### The strain along [100] under uniaxial stress at which La4B2N5 (C2/m) attains a prescribed uniaxial stress

We determine the strain along [100] under uniaxial stress for which the uniaxial stress of La4B2N5 (C2/m) comes to 0.9 GPa, within 0.1 GPa, by a sequence of calculations with CHGNet 0.3.0 in the chgnet package. At settings other than -1.6, -0.8, +0.8 and +1.6 %, no runs could be done.

The search begins at −0.8 %, where the result is −0.5 GPa.

It is known that more stretching needs more tensile stress. With the current value too low, the search therefore moves to +1.6 %, where the result is 0.9 GPa. This lies within the tolerance, and the search ends after two runs.